Searching crystals that contain potassium for a wanted mean nearest-neighbour distance

In this exercise, the mean nearest-neighbour distance of 9 crystals that contain potassium is calculated one at a time with SevenNet-0+D3(BJ) in SevenNet 0.13.0 until one comes within 0.05 Å of 2.93 Å.

Each candidate's mean atomic mass is given below. It does not need to be calculated:

```
candidate,structure,mean atomic mass (u)
KNbO3,R3m,36.0
KLiTaNbO6,R3,41.6
CsKCl2,R-3m,60.7
KNa4AuSb2,R-3m,71.4
KNa4AgSb2,R-3m,60.3
KLaTi2O6,P4/mmm,37.0
K2BaMgP2O8,P-3m1,30.7
KNa4CuSb2,R-3m,54.8
KCdSb,P4/nmm,91.1
```

In earlier results for crystals that contain potassium, crystals with a higher mean atomic mass mostly show a larger mean nearest-neighbour distance. That is the rule used here to select candidates.

First, KLaTi2O6 is calculated, giving 2.10 Å. With the value below the target, CsKCl2 is chosen for its higher mean atomic mass of 60.7 u. It yields 3.25 Å. Taking a straight line through the last two points, the target falls at a mean atomic mass of about 54.1 u. Nearest among the rest is KNa4CuSb2 at 54.8 u, giving 2.91 Å. That is within the tolerance, so this crystal is the answer, found after three runs.